You wanted to know which of the 14 crystals that contain arsenic has a longitudinal speed of sound of 4.10 km/s, within 0.07 km/s. Since the longitudinal speed of sound has to be calculated for one candidate at a time, I ran them one after another with MACE-MPA-0 in MACE 0.3.16.

For each candidate, the volume per atom is known from earlier calculations. Here they are:

| candidate | structure | volume per atom (Å³) |
|---|---|---|
| Al2In3As5 | Imm2 | 26.93 |
| In4As3P | R3m | 28.90 |
| Lu2TaAsO8 | Cm | 12.12 |
| Al2BSb2As | Cm | 23.47 |
| Zn3As2O8 | C2/c | 15.12 |
| Ca2MgAs2H4O10 | P-1 | 10.98 |
| TaNb4As5 | C2/m | 18.24 |
| Ga2In2Sb3As | Pm | 31.50 |
| Ga2B2Sb3As | Pm | 22.35 |
| GaIn2SbAs2 | I-4m2 | 29.80 |
| Sc2ZrAs2Se2 | Pmmm | 22.62 |
| GaIn2AsP2 | P3m1 | 25.73 |
| SrZn2AsP | P3m1 | 21.99 |
| Ta6As5P | P-62m | 16.99 |

The choice was guided by earlier results for crystals that contain arsenic, where those with a larger volume per atom mostly have a lower longitudinal speed of sound.

The search began with Al2BSb2As, at 4.84 km/s.

This was too high, which called for a larger volume per atom. I chose GaIn2SbAs2 at 29.80 Å³, and the result was 3.80 km/s.

On a straight line through the previous two points the target falls at a volume per atom of about 27.97 Å³. Taking the nearest candidate left, In4As3P (28.90 Å³), gave 4.10 km/s.

That makes this crystal the one being looked for, and the search stops here.